There are 11 candidates, all of them crystals that contain fluorine. We want one with a band gap of 1.46 eV, accurate to 0.20 eV. The calculations use PBEsol, run in VASP.

Earlier calculations provide one number per candidate, the formation energy. The table shows them.

| candidate | structure | formation energy (eV/atom) |
|---|---|---|
| Ca2PF | P-3m1 | −1.8657 |
| LiAgSb2F12 | R-3m | −2.2782 |
| Cs2NaCoF6 | Fm-3m | −2.4460 |
| NaLi2F3 | P2/m | −2.8304 |
| Ti4H7F | P-43m | −0.7673 |
| LiAgF4 | P2_1/c | −1.6983 |
| SbSe2F | P4_2/mmc | −0.1267 |
| TlNiAgF4 | I4mm | −1.4030 |
| Na4HF3 | Pm-3m | −2.0871 |
| CsSb4F13 | I-4 | −2.4466 |
| LiCd5O3F5 | R3m | −1.7244 |

Earlier results give us a guide for crystals that contain fluorine. In them, the formation energy and the band gap mostly move in opposite directions. So a higher formation energy points to a smaller band gap.

First we take TlNiAgF4. Its band gap is 0.53 eV. The result falls short of the target. The next candidate should have a lower formation energy. We take LiAgF4, whose formation energy is −1.6983 eV/atom, and obtain 1.58 eV. This is within the tolerance. So this crystal is the one we were looking for.